The search concerns ZrSi2GeO8 (P2/m): which biaxial strain in the (100) plane gives an in-plane stress of -5.70 GPa, within 0.80 GPa? It is carried out with PBE in VASP 6.6.1. Runs can be performed at the following settings only: -2, -1, +1 and +2 %.

The search begins at -1 %, which gives -3.96 GPa.

The value so far is too high. Since more stretching needs more tensile stress, -2 % was run next. It gave -7.97 GPa. The search ends without a match. Between -2 % and -1 %, which are adjacent settings, the target of -5.70 GPa is crossed, but neither result is within the tolerance. Closest: -1 %, giving -3.96 GPa. By linear interpolation, the target would be reached at about -1.4 %.